To find the crystal among 14 crystals that contain copper whose Fermi velocity is 2.1 ×10⁵ m/s, within 0.4 ×10⁵ m/s, the candidates were calculated one by one with VASP 6.6.1 at the AM05 level. For each of the candidates, the volume per atom had already been calculated previously, and the values are listed below.

```
candidate          volume per atom (Å³)
InCuAgIr (Pmmm)                  15.319
AlCu2W (P4/mmm)                  12.927
Al3Cu (I4/mmm)                   14.756
NiCu (Cmmm)                      10.813
Zn2NiCu (Pmmm)                   11.908
NiCu (P4/mmm)                    10.770
CuAg (CsCl type)                 14.029
ZrAlCu2 (Heusler)                14.701
In2Cu (P4/mmm)                   20.773
NbAlCu2 (P4/mmm)                 13.687
AlCuAg2 (I-4m2)                  14.786
AlCuRu2 (I-4m2)                  12.957
Ni3Cu (Pmmm)                     10.557
CoNi2Cu (F-43m)                  10.647
```

The choice of candidates was guided by earlier results for crystals that contain copper, which show that those with a larger volume per atom mostly have a higher Fermi velocity as well.

Starting with CuAg, the Fermi velocity comes out as 12.6 ×10⁵ m/s.

This is too high, so the next candidate should have a smaller volume per atom: Ni3Cu, with a volume per atom of 10.557 Å³, which gives 1.9 ×10⁵ m/s.

As this falls within the allowed deviation from 2.1 ×10⁵ m/s, this crystal is the one that was sought, and the search stopped here.